Question: at which pressure does the lattice parameter a of CaZn2Sb2 (P-3m1) reach 4.403 Å, within 0.002 Å? Calculations with r2SCAN in the unnamed plane-wave code answer it. Runs are available only at 0, 0.5, 1 and 1.5 GPa.

At 0 GPa, the first run gives 4.441 Å. The value is too high, and pressure usually shortens the lattice parameters. So 1 GPa comes next. It gives 4.416 Å.

A straight line through the two latest runs meets the target at about 1.52 GPa. At 1.5 GPa, the nearest setting, the run gives 4.404 Å. That is close enough to 4.403 Å. Search done after three runs.